## Al2AsP (R3m): finding the share of Al replaced by Ga for a given lattice parameter a

We seek the share of Al replaced by Ga at which Al2AsP (R3m) has a lattice parameter a of 3.96 Å (tolerance 0.01 Å). The lattice parameter a is calculated with GFN1-xTB, using tblite. Only 0, 25, 50, 75 and 100 % may be used as settings for the runs.

At 100 % the result is 4.04 Å. The first run, at the outermost setting, gave a value that is too high. With that, the search can only move in one direction. Next comes 75 %, with a result of 4.01 Å.

Linearly, the target would lie at about 33 %. The closest setting available is 25 %. It gives 3.96 Å. This is within the tolerance of the target, so the search ends here.